The longitudinal speed of sound of crystals of three elements and the search for a target value

Which of 14 crystals of three elements has a longitudinal speed of sound of 7.030 km/s, within 0.100 km/s? To find out, the longitudinal speed of sound is calculated with PBEsol in VASP for one candidate at a time.

The table below lists the mean nearest-neighbour distance of each candidate, as known from earlier calculations.

```
candidate  structure  mean nearest-neighbour distance (Å)
Ta2PtW        P4/mmm                               2.7783
NbCu3S4        P-43m                               2.3158
Cu3SbTe4       P-43m                               2.6931
Y2InCu        P4/mmm                               3.1152
LuPtSi          Pnma                               2.6093
KYTe2           R-3m                               3.1698
Al8BiAs7        Pmm2                               2.4744
HfTiS4        P2_1/m                               2.4650
Hg3Se2S        I-4m2                               2.6101
Al4As3P           Pm                               2.4158
YNbO4           P2/c                               1.9666
B2SeC          I-42d                               1.7675
BaCu2Se2      I4/mmm                               2.6491
SrZrO3          Pnma                               2.1756
```

For crystals of three elements, earlier results indicate that the longitudinal speed of sound is mostly lower where the mean nearest-neighbour distance is larger. The choice of candidates follows this trend.

For Al8BiAs7, the first candidate, the calculation yields 5.315 km/s. To raise the value, the next candidate is SrZrO3, with a smaller mean nearest-neighbour distance, namely 2.1756 Å. Its result is 7.092 km/s. This value lies within the tolerance of the target, so this crystal is the one we were looking for.